At which biaxial strain in the (0001) plane does the minimum direct gap of AlGaIn2O6 (R3) come to 2.37 eV? The tolerance is 0.01 eV. To answer this, I ran PBEsol calculations in Quantum ESPRESSO 7.5. The set of possible settings is -4.5, -3, -1.5 and 0 %, and no others can be run.

The first run, at 0 %, gives 2.16 eV. The first result, taken at the outermost setting, was under the target. The search can only move one way from there, so -3 % followed, giving 2.37 eV. This result is within the tolerance of the target. The search ends here.